For Au5Sn (R32), we vary the share of Au replaced by Cu until the density matches 8.969 g/cm³ within 0.400 g/cm³. All runs use HISS in the unnamed code. The available settings are limited to 0, 60, 80 and 100 %.

Our starting point is 0 %, with a result of 16.710 g/cm³. The result at the extreme setting exceeds the target, which leaves settings on a single side. Of these, 80 % is the next to run, and it returns 10.883 g/cm³. A further step in the same direction, to 100 %, gives 8.927 g/cm³. The search ends at 100 %, which gives 8.927 g/cm³ and thus meets the target.